To locate the biaxial strain in the (001) plane that brings the bulk modulus of AlP (zinc blende) to 86 GPa (tolerance 1 GPa), we carried out a series of PBEsol calculations with Quantum ESPRESSO. Calculations are available only at the following settings: -1.2, 0, +1.2 and +2.4 %.

The search started at -1.2 % with a result of 91 GPa.

A value above the target at the limiting setting restricted the search to the settings on the opposite side. Accordingly, 0 % was chosen for the second run, and it gave 87 GPa. This lies within the tolerance of the target value, and the search therefore stops here.